Task: find which of 9 crystals of space group P4/mmm had a formation energy of -2.898 eV/atom, within 0.100 eV/atom. The formation energy was calculated with PBEsol in SIESTA, one candidate at a time. Candidates, with their mean atomic mass already known:

| candidate | mean atomic mass (u) |
|---|---|
| CaTiSO2 | 30.40 |
| CrMoO6 | 30.49 |
| TaNb3 | 114.92 |
| BaNa2IN | 64.84 |
| Fe5Co4Pt | 71.00 |
| La2HfMnO6 | 60.72 |
| Al5CuWMo | 59.78 |
| TaO2F | 57.99 |
| MgZrAl2O6 | 26.55 |

Earlier results for crystals of space group P4/mmm showed that those with a higher mean atomic mass mostly had a higher formation energy. This guided the choice of candidates.

A first calculation on Fe5Co4Pt gave a formation energy of -0.058 eV/atom.

The last result was above the target. Next was MgZrAl2O6, chosen for its lower mean atomic mass of 26.55 u, and it gave -2.850 eV/atom.

That matched the target of -2.898 eV/atom within the tolerance, and the search among crystals stopped here.